The target is an effective hole mass of 3.293 mₑ, with a tolerance of 0.100 mₑ. There are 9 crystals that contain germanium to choose from. We calculate them one at a time, with LDA in GPAW. The structures used here were not relaxed with the same method. They were relaxed beforehand with r2SCAN. We already know the minimum direct gap for every candidate from earlier calculations. Here they are.

| candidate | minimum direct gap (eV) |
|---|---|
| Zn2GeSnO6 (R3) | 1.5 |
| Si2GeSnO8 (C2) | 3.3 |
| Si5GeN8 (Cc) | 4.3 |
| GeSnN2 (Ima2) | 1.6 |
| GeSnSeS (R3m) | 0.4 |
| HfGeO4 (Cmmm) | 1.5 |
| Li2CdGeTe4 (I-42m) | 0.7 |
| Mg2GeSnO6 (Cc) | 2.2 |
| Na2GeS3 (Cmc2_1) | 2.3 |

The minimum direct gap is a good guide here. For crystals that contain germanium, earlier results show that a larger minimum direct gap mostly means a larger effective hole mass. We choose candidates with this in mind.

Our first choice is Li2CdGeTe4. For it we obtain 0.285 mₑ.

This result is too low. So we pick a crystal with a larger minimum direct gap. We choose Si2GeSnO8, whose minimum direct gap is 3.3 eV. It gives 3.263 mₑ.

So this crystal matches the target of 3.293 mₑ. We can stop the search now.